Find one of 11 crystals of space group Pm that contain phosphorus whose formation energy is -0.17 eV/atom, within 0.03 eV/atom. You compute the candidates one after another using LDA in VASP. Earlier calculations give the volume per atom for every candidate. We collect these values in the following table.

| candidate | volume per atom (Å³) |
|---|---|
| Zr4Si5P3 | 16.323 |
| AlGa2InP4 | 21.011 |
| AlInBiP | 27.604 |
| Ga2AsP | 20.810 |
| GaIn5As5P | 26.078 |
| AlGaAsP | 21.059 |
| In7BAs2P6 | 23.525 |
| Al2In8SbAs3P6 | 25.490 |
| Al2In8Sb3AsP6 | 26.598 |
| GaIn7As2P6 | 24.758 |
| Ta2VPO10 | 10.558 |

Earlier results for crystals of space group Pm that contain phosphorus show that a larger volume per atom mostly goes with a higher formation energy. We use this to choose the next candidate. The first candidate is Al2In8SbAs3P6, and its formation energy comes out as -0.22 eV/atom. The value is too low. Next is GaIn5As5P, whose volume per atom of 26.078 Å³ is larger, and the result is -0.22 eV/atom. That is too low, so the next candidate has a larger volume per atom: Al2In8Sb3AsP6, with 26.598 Å³. It gives -0.16 eV/atom. The value is close enough to -0.17 eV/atom, so this crystal is the answer.